### Search for the pressure at which Si5Ge3Sn4 (Cm) reaches a given lattice parameter a

At which pressure does the lattice parameter a of Si5Ge3Sn4 (Cm) reach 9.86 Å, within 0.02 Å? Calculations with PBEsol in VASP answer this. Each run must use one of the following settings: 0, 2, 4, 6 and 8 GPa.

The first run, at 0 GPa, gives 10.15 Å. The current value is too high. Since pressure usually shortens the lattice parameters, the next run uses 2 GPa, which gives 10.03 Å. The last two runs give a linear estimate of about 4.8 GPa, so the next run is at 4 GPa, the nearest available setting. It gives 9.92 Å. A straight line through the last two runs reaches the target at about 5.1 GPa. The nearest available setting, 6 GPa, gives 9.82 Å. Between 4 GPa and 6 GPa, two neighbouring settings, the result passes 9.86 Å without either run falling within the tolerance. The best available setting is 6 GPa, with 9.82 Å, and a linear estimate puts the target at about 5.2 GPa.